# Formation energy of CaIn (I4/mmm) as a function of share of Ca replaced by La

The share of Ca replaced by La at which CaIn (I4/mmm) attains a formation energy of -0.512 eV/atom, within 0.002 eV/atom, is sought through calculations with PBEsol in VASP. The computed data cover only the settings 0, 25, 50, 75 and 100 %.

A first calculation at 50 % yields -0.536 eV/atom. As the value is too low and the trend unknown, a second run at 100 % yields -0.543 eV/atom. The last step went the wrong way, so 25 %, on the other side, is next, giving -0.522 eV/atom. A further step, to 0 %, yields -0.512 eV/atom. This is within the tolerance of the target, and the search ends.